Our task is to find the strain along [001] under uniaxial stress that brings the volume per atom of Mg2AlGaIn2O8 (Pm) to 11.937 Å³, within 0.007 Å³. Each trial is a calculation with SevenNet-l3i5, run in SevenNet 0.13.0. Runs can only be made at 0, +1, +2 and +3 %.

The first run, at 0 %, gives 11.806 Å³. Here the result is too low. Since stretching a crystal usually gives it more volume, we can tell where to look rather than guess. The next run uses +2 %, and it yields 11.896 Å³. Drawing a straight line through the last two results, we expect the target near +2.9 %. We run at +3 %, the closest setting available, and obtain 11.942 Å³. The result lies within the tolerance, so no further runs are needed.